Which of 11 films with (010) faces has a density of states near the Fermi level of 0.20 states/eV per atom within 0.04 states/eV per atom? Candidates calculated in turn with PBE using Quantum ESPRESSO 7.5.

From earlier calculations, mean nearest-neighbour distance is already available for each candidate:

| candidate | crystal structure | film | mean nearest-neighbour distance (Å) |
|---|---|---|---|
| Nb2WMo(010) | Cmm2 | 4.6 Å | 2.6469 |
| ZrTe(010) | Pnma | 7.6 Å | 2.8272 |
| PtIrGe2(010) | Pmc2_1 | 12.5 Å | 2.4645 |
| Hf2TiCN2(010) | Imm2 | 4.5 Å | 2.1621 |
| CoNiSi2(010) | Pmc2_1 | 17.5 Å | 2.2629 |
| PdPtGe2(010) | Pmn2_1 | 11.6 Å | 2.5189 |
| Zr3Ti2VC6(010) | C2/m | 9.6 Å | 2.0828 |
| VBiN2F2(010) | Cmmm | 11.3 Å | 2.0000 |
| ZrTa2C3(010) | Pmmn | 9.1 Å | 2.1795 |
| B3PN2(010) | Cm | 8.0 Å | 1.4834 |
| TiTaW2(010) | Cmm2 | 6.9 Å | 2.7216 |

Among films with (010) faces, those with a larger mean nearest-neighbour distance have mostly had a higher density of states near the Fermi level in earlier results, so the search uses mean nearest-neighbour distance as a guide.

The first candidate, PdPtGe2(010), gives 0.36 states/eV per atom. Above target. The next candidate, PtIrGe2(010), has a smaller mean nearest-neighbour distance of 2.4645 Å and returns 0.23 states/eV per atom. This is the crystal sought. Search closed.